Search over thickness of a film with (110) faces for the target minimum direct gap of CdO (zinc blende)

The aim here is to find the thickness of a film with (110) faces at which CdO (zinc blende) has a minimum direct gap of 0.90 eV, to within 0.03 eV. The runs were done with PBE+D3 in SIESTA 5.4.2. Calculations are available only at the following settings: 3.6, 5.4, 7.2 and 9 Å.

The search begins at 7.2 Å, which gives 0.76 eV. The value is below the target. With only one point the direction is not yet known, so we tried 9 Å next and got 0.64 eV. That moved away from the target. Going the other way, to 5.4 Å, gives 0.91 eV. That is close enough to the target of 0.90 eV, and the search ends.